## Finding the pressure that gives GaInP2 (Cm) the wanted change in volume per atom

This search looks for the pressure that gives GaInP2 (Cm) a change in volume per atom of -0.7 %, within 0.1 %. All runs use PBE+D3 in SIESTA 5.4.2. Only a fixed set of settings is available for runs, namely 0.5, 1, 1.5 and 2 GPa.

Our first run is at 1 GPa, with a result of -1.4 %. The value is too low, but one run does not show the direction. We try 2 GPa next and get -2.7 %.

A linear estimate based on the last two runs lands at about 0.46 GPa. The run at the nearest setting, 0.5 GPa, gives -0.7 %. The target of -0.7 % is met within the tolerance, and the search ends here.

Below is the complete run log for this search, in the order the runs were made.

```
pressure (GPa)  change in volume (%)
1                               -1.4
2                               -2.7
0.5                             -0.7
```